The question is at which strain along [110] under uniaxial stress the volume per atom of SiO2 (I-42d) reaches 15.63 Å³, within 0.02 Å³. Calculations with HSE06 in VASP 6.6.1 answer it. Only the settings 0, +1, +2 and +3 % are available for runs.

Run one is at 0 %. It gives 15.47 Å³.

The result up to now is too low. The relevant fact is that stretching a crystal usually gives it more volume. This points toward +2 %. At +2 % the value is 15.79 Å³.

Drawing a straight line through the last two results gives about +1.0 %. The closest setting available is +1 %. It yields 15.63 Å³.

This lies within the tolerance, and the search ends.